Our question: at what share of N replaced by C does the density of states near the Fermi level of TiWN2 (P-6m2) reach 0.251 states/eV per atom, within 0.007 states/eV per atom? We answer it with PBEsol calculations in CP2K 2026.2. The available settings are 0, 5.56, 12.5 and 25 %. No values in between can be computed here.

Run one, at 0 %, gives 0.234 states/eV per atom. We started at the extreme setting. The value was too low. So we can only move in one direction, and 5.56 % comes next. It gives 0.251 states/eV per atom. That is within the tolerance, so the search ends.